### Selection of a crystal by effective hole mass from crystals that contain magnesium

To find which of 11 crystals that contain magnesium reaches an effective hole mass of 0.295 mₑ to within 0.050 mₑ, candidates were calculated in turn using PBE as implemented in GPAW. The candidates and their minimum direct gap, as known from earlier calculations, are set out below.

| candidate | structure | minimum direct gap (eV) |
|---|---|---|
| MgCdS2 | R3m | 1.86 |
| BaMgTe4 | P2_1/c | 1.15 |
| Mg3Zn5Se7S | Pm | 1.61 |
| MgHfTa2O8 | C2 | 3.90 |
| MgZn2Se3 | Pmm2 | 1.52 |
| CaMgTe4 | P2_1/c | 1.53 |
| CsRbMg2Br6 | P-6m2 | 3.93 |
| Mg8TeSe3S4 | P3m1 | 1.31 |
| Ca2Mg4Bi3Sb | Cm | 0.76 |
| MgPb2TeSe2 | P-3m1 | 0.80 |
| Mg2ZnAsP | P3m1 | 0.97 |

Among crystals that contain magnesium, a larger minimum direct gap has in earlier results mostly gone with a larger effective hole mass, which served as a guide in choosing the next candidate.

1. A calculation for CsRbMg2Br6, the first candidate, yields 1.512 mₑ.
2. Since the value exceeds the target, the next candidate is MgCdS2, whose minimum direct gap is smaller at 1.86 eV. Its result is 0.473 mₑ.
3. Drawing a straight line through the last two points suggests a minimum direct gap of roughly 1.51 eV, and MgZn2Se3, at 1.52 eV, is the closest candidate left. Its value is 0.312 mₑ.

This crystal is therefore the one that was sought, and the search ended there.